Finding the strain along [110] under uniaxial stress that gives CdTe (zinc blende) a target transverse strain

This work finds, by HSE06 calculations with the unnamed plane-wave code, the strain along [110] under uniaxial stress for which the transverse strain of CdTe (zinc blende) equals 0.24 % to within 0.05 %. Runs are available at -1.6, -0.8, +0.8 and +1.6 % and at no intermediate values.

We start at +0.8 % and obtain −0.26 %. At this stage the result is too low. It is known that a crystal that is stretched in one direction usually shrinks across it. The search therefore moves to −0.8 %, which yields 0.26 %. This value is within the tolerance, and the search stops here after two runs.